Goal: find a crystal among 14 crystals that contain nickel with a mean nearest-neighbour distance of 2.355 Å ± 0.020 Å. Each candidate gets its own PBEsol run in VASP.

For reference, the mean atomic mass of each candidate, known beforehand:

```json
[
  {"candidate": "Na4NiPdAs4", "structure": "C2/m", "mean atomic mass (u)": 55.7},
  {"candidate": "Ni2Rh", "structure": "CdI2 type", "mean atomic mass (u)": 73.4},
  {"candidate": "Fe3Co3Ni3PdPt2", "structure": "Pm", "mean atomic mass (u)": 84.7},
  {"candidate": "Ni2AsP", "structure": "C2/m", "mean atomic mass (u)": 55.8},
  {"candidate": "Ni3PdSiGe", "structure": "P3m1", "mean atomic mass (u)": 63.9},
  {"candidate": "NiS", "structure": "Cmc2_1", "mean atomic mass (u)": 45.4},
  {"candidate": "Ni2Cu3AgSn2", "structure": "Pm", "mean atomic mass (u)": 81.7},
  {"candidate": "NiCu9Pt2", "structure": "P4/mmm", "mean atomic mass (u)": 85.1},
  {"candidate": "FeNiHgPb", "structure": "P4mm", "mean atomic mass (u)": 130.6},
  {"candidate": "TiNi2RuSi8", "structure": "Cmmm", "mean atomic mass (u)": 40.9},
  {"candidate": "HfVNi6", "structure": "P-6m2", "mean atomic mass (u)": 72.7},
  {"candidate": "ZrNiSiGe", "structure": "Pmn2_1", "mean atomic mass (u)": 62.7},
  {"candidate": "Al2Ni5Cu", "structure": "I4/mmm", "mean atomic mass (u)": 51.4},
  {"candidate": "Al2NiPt5", "structure": "I4/mmm", "mean atomic mass (u)": 136.0}
]
```

Past results on crystals that contain nickel point one way. A higher mean atomic mass usually comes with a larger mean nearest-neighbour distance, and that helps decide what to try.

1. Candidate 1 is NiCu9Pt2, with a mean nearest-neighbour distance of 2.532 Å.
2. Too high. Going to a lower mean atomic mass, I picked Al2Ni5Cu (51.4 u), which gives 2.484 Å.
3. The result is above the target, so the next candidate should have a lower mean atomic mass. TiNi2RuSi8 has 40.9 u and comes out at 2.358 Å.

That is the one. Finished after three runs.